Question: which of 12 indium-doped crystals reaches a change in volume per atom of 4.1 %, within 0.1 %? I compute candidates one by one using PBEsol in VASP 6.6.1.

Known distances to the site's neighbours from earlier calculations, one per candidate:

\begin{tabular}{lrrr}
\hline
candidate & crystal structure & defect & mean distance to neighbours (Å) \\
\hline
SrCd2As2 & P-3m1 & In-doped, cell of 30 atoms & 2.7393 \\
Si7Sn & P-43m & In-doped, cell of 32 atoms & 2.5554 \\
Mg16ScAl12 & I-43m & In-doped, cell of 29 atoms & 3.2645 \\
TiO2 & P4\_2/mnm & In-doped, cell of 24 atoms & 2.1279 \\
TiSi & Cmmm & In-doped, +0.8\% biaxial strain in the (010) plane, cell of 32 atoms & 2.8056 \\
ZnAu2SnTe4 & I-42m & In-doped, cell of 32 atoms & 2.8141 \\
ZnCr2O4 & I4\_1/amd & In-doped, cell of 28 atoms & 2.0782 \\
RbCdF3 & cubic perovskite & In-doped, cell of 35 atoms & 2.1290 \\
ZnGa2O4 & spinel & In-doped, cell of 28 atoms & 2.0828 \\
LaAl3Au & I4mm & In-doped, cell of 25 atoms & 2.7244 \\
Ti3GeC2 & P6\_3/mmc & In-doped, cell of 48 atoms & 2.9445 \\
TiSiO4 & F-43m & In-doped, cell of 24 atoms & 1.9792 \\
\hline
\end{tabular}

Guide for the choice: in earlier results for indium-doped crystals, crystals with a larger distance to the site's neighbours have mostly had a smaller change in volume per atom. First, In-doped LaAl3Au: 1.3 %. Since the value falls short, I move to a smaller distance to the site's neighbours and choose In-doped ZnCr2O4 (2.0782 Å). The result is 3.2 %. That is too low, so I turn to a crystal with a smaller distance to the site's neighbours: In-doped TiSiO4, at 1.9792 Å. It gives 4.1 %. This crystal meets the target, which ends the search after three runs.